The aim is to find which of 12 crystals that contain platinum has a mean nearest-neighbour distance of 2.68 Å, to within 0.02 Å. The mean nearest-neighbour distance is calculated for one candidate at a time with LDA in Quantum ESPRESSO 7.5.

Each candidate's mean atomic mass is available beforehand and is given in the table.

```
candidate   structure  mean atomic mass (u)
Ni2PdPtSi2       P3m1                    79
CoPtRu2Si8       P2/m                    57
Pd2PtTe6          R-3                   130
NiPd2PtSi4         Pm                    72
PtSn2        fluorite                   144
PtRu2           P-62m                   132
LiCdPtSn        F-43m                   108
NiPtRuSi6        P3m1                    58
LiCdAu2Pt4       Pmmm                   162
Pt2TeSeS2          Cm                   110
Pt2SiGe        Pmn2_1                   123
Fe4CoNiPt2        R3m                    91
```

The choice is guided by earlier results for crystals that contain platinum: in these, the mean nearest-neighbour distance is mostly larger where the mean atomic mass is higher. The first candidate is NiPtRuSi6, with a mean nearest-neighbour distance of 2.36 Å. As the result is too low, the search moves to a higher mean atomic mass, choosing Pt2SiGe (123 u). This gives 2.44 Å. Since this lies below the target, the next candidate is LiCdAu2Pt4, with a higher mean atomic mass of 162 u. It gives 2.71 Å. This is too high, so a crystal with a lower mean atomic mass is tried next: PtSn2, whose mean atomic mass is 144 u. It gives 2.77 Å. PtSn2 goes against the expected trend, moving the result away from the target. Other factors besides the mean atomic mass must matter. As the result is too high, the search moves to a lower mean atomic mass, choosing Pd2PtTe6 (130 u). This gives 2.69 Å. This is the crystal that matches 2.68 Å, so the search finishes here.